We are looking for a band gap of 0.71 eV, within 0.07 eV, among 10 crystals of space group I2_12_12_1. The band gap is calculated for one crystal at a time, with LDA in CP2K 2026.2. From earlier calculations we already know the mean nearest-neighbour distance of every candidate:

| candidate | mean nearest-neighbour distance (Å) |
|---|---|
| GeSeS | 2.2605 |
| AlGaSbAs | 2.4930 |
| SiGe | 2.3567 |
| Cd2SeS | 2.5380 |
| AlBPN | 1.7923 |
| CdGeAsP | 2.4005 |
| SiGeSnN4 | 1.7880 |
| CdAsP | 2.4082 |
| AlAgSeS | 2.3419 |
| PNO | 1.5734 |

Earlier results for crystals of space group I2_12_12_1 show that those with a larger mean nearest-neighbour distance mostly have a smaller band gap. We use this to guide the choice.

First up is PNO, with a result of 5.07 eV. That's above the target. Next is Cd2SeS, whose mean nearest-neighbour distance is larger at 2.5380 Å, and it gives 0.59 eV. From the last two results, a straight line points to a mean nearest-neighbour distance of about 2.5122 Å. Among those left, AlGaSbAs is closest with 2.4930 Å. The calculation gives 0.71 eV. So this crystal is the one we were looking for.